Using PBEsol in the unnamed code, we vary the pressure for Ga2InBN4 (Cm) until its lattice parameter b comes to 3.091 Å, within 0.007 Å. Keep in mind that runs can be done only at 0, 5, 10 and 20 GPa.

Our first run is at 0 GPa. It yields 3.106 Å. The value so far is too high. Since pressure usually shortens the lattice parameters, the next run uses 10 GPa, which gives 3.039 Å. With the target between the results at 0 GPa and 10 GPa, we choose 5 GPa next and obtain 3.071 Å. The search stops without a setting that hits 3.091 Å within the tolerance. The results for the neighbouring settings 0 GPa and 5 GPa bracket the target, and 0 GPa is the closer of the two, at 3.106 Å. A linear estimate places the target at roughly 2.1 GPa.

The runs described above are listed here in the sequence in which they were done.

| pressure (GPa) | b (Å) |
|---|---|
| 0 | 3.106 |
| 10 | 3.039 |
| 5 | 3.071 |